In this exercise, we search 10 films with (100) faces for one with a minimum direct gap of 0.715 eV, to within 0.100 eV. Each candidate is calculated separately with r2SCAN in the unnamed code. We start from the mean nearest-neighbour distance of each candidate, which earlier calculations provide. The values are collected below.

\begin{tabular}{lrrr}
\hline
candidate & crystal structure & film & mean nearest-neighbour distance (Å) \\
\hline
Li2GeO3(100) & Cmc2\_1 & 14.5 Å & 1.79 \\
ZrTiO4(100) & Pmma & 9.7 Å & 1.94 \\
Mg2ZnCd2S5(100) & Imm2 & 4.0 Å & 2.35 \\
Mg2ZnCdSe4(100) & I-42m & 11.8 Å & 2.45 \\
Sc2GaN3(100) & Cmc2\_1 & 5.4 Å & 2.00 \\
Sr2ZnCu2S2O2(100) & I4/mmm & 7.9 Å & 2.23 \\
ZrO2(100) & P4\_2/nmc & 5.4 Å & 2.06 \\
GaIn4Sb5(100) & I-4m2 & 9.3 Å & 2.78 \\
CdSO4(100) & Pmn2\_1 & 13.0 Å & 1.60 \\
Ag2HgSiTe4(100) & I-42m & 9.4 Å & 2.61 \\
\hline
\end{tabular}

Earlier results for films with (100) faces show that those with a larger mean nearest-neighbour distance mostly have a smaller minimum direct gap. We use this to guide the choice.

We start with ZrTiO4(100). Its minimum direct gap is 3.090 eV. Too high. Next is Ag2HgSiTe4(100), whose mean nearest-neighbour distance is larger, at 2.61 Å. Its result is 0.675 eV. That is close enough to the target of 0.715 eV, so the search ends with this crystal after two runs.